## Selection of crystals of three elements by density

Which of 13 crystals of three elements has a density of 5.72 g/cm³, within a tolerance of 0.30 g/cm³? To answer this, the density is computed for each candidate in turn with r2SCAN in VASP. Each candidate's mean atomic mass has been determined previously and is shown below.

```
candidate     structure  mean atomic mass (u)
Ti2CN                Cm                 30.44
Cs3As2I9          P-3m1                120.76
Na2Zn2O3       P4_32_12                 32.11
TiPdSi     half-Heusler                 60.79
NaCuO2           Cmc2_1                 29.63
HgCdSe2            P3m1                117.74
TiVO4             I-4m2                 27.13
TaPO             P2_1/c                 75.97
Al3BP4            P-43m                 26.96
NaClO4            F-43m                 20.41
Ga2InAu2       P6_3/mmc                129.64
K2CaF4           I4/mmm                 27.75
AlB2N3             P3m1                 15.10
```

The choice of candidates rests on earlier findings for crystals of three elements, according to which their mean atomic masses and densities mostly increase together.

1. The search begins with Ga2InAu2, for which the calculation gives 10.65 g/cm³.
2. As the result is too high, Na2Zn2O3 is chosen next, its mean atomic mass of 32.11 u being lower. It produces 4.20 g/cm³.
3. The last two results, taken along a straight line, suggest a mean atomic mass near 55.09 u. Among those not yet calculated, TiPdSi comes closest at 60.79 u. Its result is 6.06 g/cm³.

Taken together with the guiding rule, the results place the mean atomic mass of the desired crystal between 32.11 u and 60.79 u, in keeping with the target of 5.72 g/cm³. No candidate yet to be examined has a mean atomic mass in this range, and the search therefore concluded without a result. Of the crystals computed, TiPdSi came closest, with 6.06 g/cm³.